The question here is at which pressure the minimum direct gap of CO2 (Cmce) reaches 9.407 eV, within 0.020 eV. It is answered with HSE06 calculations in VASP. Structural relaxation was done separately, with r2SCAN+rVV10, prior to the calculations reported here. For this question the available runs cover 0, 0.5, 1 and 2 GPa only.

Starting at 0 GPa, the calculation gives 9.049 eV. The opening run sat at the end of the available range and fell short of the target. Only one direction is left to try, so 1 GPa follows, with a result of 9.245 eV. By a linear estimate from the last two runs, the target should lie near 1.83 GPa. Using the closest available setting, 2 GPa, gives 9.402 eV. The result lies within the allowed deviation from the target, so the search ends after three runs.